Which of 17 crystals that contain zinc has a Debye temperature of 639.8 K, within 9.0 K? We calculate the Debye temperature for one candidate at a time, with SevenNet-l3i5 in SevenNet 0.13.0. The known values of the mean atomic mass are these:

\begin{tabular}{lrr}
\hline
candidate & structure & mean atomic mass (u) \\
\hline
ZnCu2GeTeSe3 & P1 & 79 \\
ZnGaCu2 & P4/mmm & 66 \\
Mg2ZnCd3Te6 & P31m & 101 \\
ZnIn4CdO8 & F-43m & 55 \\
Zn3Cd2Te3Se2 & Cm & 96 \\
ZnCdW2O8 & P2 & 56 \\
Mg2ZnSi2GeP6 & Cm & 36 \\
Zn3Sn2O5 & Imm2 & 51 \\
ZnAg2SiS4 & Pmn2\_1 & 55 \\
ZnCdHg2S4 & Amm2 & 88 \\
ZnSi2O5 & Cmcm & 25 \\
Zn2CdHgS4 & P3m1 & 72 \\
Mg2ZnCdO4 & Pm & 36 \\
ZnPb3S4 & Pm-3m & 102 \\
Zn2Pb2Se3S & Pm & 102 \\
Zn2Hg2SeS3 & P3m1 & 88 \\
Zn3TeO6 & R3 & 42 \\
\hline
\end{tabular}

Earlier results hold a useful hint for crystals that contain zinc. Those with a higher mean atomic mass tend to have a lower Debye temperature. So the mean atomic mass guides the search. The first candidate is ZnCdW2O8. Its Debye temperature comes out as 308.3 K. The result is too low. A crystal with a lower mean atomic mass should help. We choose ZnSi2O5, at 25 u, and get 645.2 K. The result is close enough to 639.8 K, and the search stops here.